We searched 8 films that contain mercury for a surface energy of 0.270 J/m² within 0.007 J/m², running PBEsol in GPAW 26.7.0 on one candidate at a time. Values of mean nearest-neighbour distance for all candidates were already available from earlier calculations:

```
candidate,crystal structure,film,mean nearest-neighbour distance (Å)
HgGeSe2(100),Pmn2_1,5.9 Å,2.42
Cd5HgTe3Se3(010),Cm,6.7 Å,2.64
HgSnN2(11-20),P3m1,7.1 Å,2.07
MnHgTe2(11-20),R3m,9.1 Å,2.68
HgSe(11-20),wurtzite,6.5 Å,2.60
HgZnTe2(11-20),R3m,6.7 Å,2.64
K4HgP2(11-20),R-3m,5.6 Å,2.83
Cd2HgSe2S(100),Imm2,4.3 Å,2.51
```

In earlier results for films that contain mercury, the surface energy was mostly lower when the mean nearest-neighbour distance was larger. The candidates were chosen with this in mind. For the first candidate, HgZnTe2(11-20), the surface energy came out as 0.249 J/m². To bring the value up, we picked HgSe(11-20), with a smaller mean nearest-neighbour distance of 2.60 Å, and obtained 0.191 J/m². For HgSe(11-20), the value went the wrong way, which showed that the mean nearest-neighbour distance was not the only factor. We carried on. Since the result was too low, we chose Cd2HgSe2S(100), with a smaller mean nearest-neighbour distance of 2.51 Å. It gave 0.267 J/m². This crystal was the one sought, which ended the search.